For YNiSb (half-Heusler), the biaxial strain in the (001) plane giving a density of 7.07 g/cm³ within 0.02 g/cm³ is sought by calculation (SCAN, GPAW 26.7.0). Runs can be set up at -1.6, -0.8, 0, +0.8 and +1.6 %. Intermediate settings are not possible.

At 0 % the first run gives 7.20 g/cm³. So far the value is too high. The next run uses +1.6 %, chosen because stretching a crystal usually lowers its density. It gives 7.02 g/cm³.

From a linear estimate through the last two points, the target lies at about +1.16 %. The nearest setting available is +0.8 %, which gives 7.11 g/cm³. Between +0.8 % and +1.6 % there is no further setting, and the target 7.07 g/cm³ lies between their results without either being within tolerance. Nearest result: 7.11 g/cm³, from +0.8 %. Estimated crossing by straight line: about +1.16 %.